Here the target is a volume per atom of 10.45 Å³ for Zr2HfTi3N6 (Cm), within 0.04 Å³, and the quantity we vary is the biaxial strain in the (001) plane. Calculations are done with MACE-MPA-0 in MACE 0.3.16. Keep in mind that calculations are available only at -3, -1.5, 0, +1.5 and +3 %, so the answer has to be one of these settings.

The first run, at 0 %, gives 10.86 Å³. So far the result is too high. Recall that stretching a crystal usually gives it more volume. Following that, we try −1.5 % next and obtain 10.65 Å³. A linear estimate from the last two points puts the target near −2.9 %. We take the closest setting, −3 %, and obtain 10.45 Å³. That is close enough to the target of 10.45 Å³, and the search ends after three runs.